The question for PtWSe4 (P2/m) is at which pressure its lattice parameter c reaches 6.544 Å, within 0.004 Å. We answer it with rev-vdW-DF2 calculations in VASP 6.6.1. The calculations can only be run at the following settings: 0, 1, 2 and 4 GPa.

A first calculation at 0 GPa yields 6.572 Å.

As pressure usually shortens the lattice parameters, and the present value is too high, the search moves towards 2 GPa. With this setting we obtain 6.555 Å.

A straight line through the last two runs reaches the target at about 3.3 GPa. The nearest setting available is 4 GPa, which gives 6.536 Å.

The settings 2 GPa and 4 GPa are neighbours in the available range, and the target of 6.544 Å lies between their results, yet neither result falls within the tolerance. The closer of the two is 4 GPa, with 6.536 Å. A straight line between the two results reaches the target at about 3.2 GPa.